We look among 15 films with (111) faces for one with a surface energy of 1.759 J/m², within 0.050 J/m². The candidates are calculated one after the other with SevenNet-0, using SevenNet.

For each candidate, the mean nearest-neighbour distance is already known from previous calculations. These values are collected below.

| candidate | crystal structure | film | mean nearest-neighbour distance (Å) |
|---|---|---|---|
| SrBi3(111) | Cu3Au type | 8.6 Å | 3.4141 |
| LaPd3(111) | Cu3Au type | 7.2 Å | 2.9019 |
| Cu(111) | fcc | 4.2 Å | 2.5540 |
| Al(111) | fcc | 11.6 Å | 2.8403 |
| Cu2O(111) | Pn-3m | 7.5 Å | 1.8480 |
| FeNi3(111) | Cu3Au type | 6.0 Å | 2.4629 |
| NiSi2(111) | fluorite | 6.3 Å | 2.3281 |
| VZn3(111) | Cu3Au type | 6.5 Å | 2.6661 |
| Co3Pt(111) | Cu3Au type | 8.3 Å | 2.4767 |
| Mg2Sn(111) | antifluorite | 11.8 Å | 2.9035 |
| Au(111) | fcc | 14.2 Å | 2.9478 |
| Al3Cu(111) | Cu3Au type | 9.0 Å | 2.6735 |
| In2Pt(111) | antifluorite | 14.9 Å | 2.7919 |
| Ru(111) | fcc | 8.7 Å | 2.6609 |
| Fe3Si(111) | Cu3Au type | 6.2 Å | 2.4906 |

The choice is guided by earlier results for films with (111) faces, in which those with a larger mean nearest-neighbour distance mostly have a lower surface energy.

First, Au(111) is calculated, giving 0.713 J/m².

As the result lies below the target, the next choice is FeNi3(111), with a smaller mean nearest-neighbour distance of 2.4629 Å. It gives 1.748 J/m².

This crystal meets the requirement, and the search is complete.